The task is to find the share of Zr replaced by Ti at which the band gap of ZrO2 (P4_2/nmc) reaches 3.38 eV, within 0.08 eV. Calculations with PBE in GPAW answer it. Only 0, 25, 50, 75 and 100 % can be used. Other settings are not available for runs.

At 0 %, the first calculation gives 4.05 eV. Run one sat at the edge of the available settings. It came out too high. The remaining candidates all lie on one side. Next is 50 %. Its value is 3.16 eV. The target falls between the values at 0 % and 50 %. The next run goes in between, at 25 %. The result is 3.37 eV. The target is met at 25 %, with 3.37 eV. In all, three runs were made.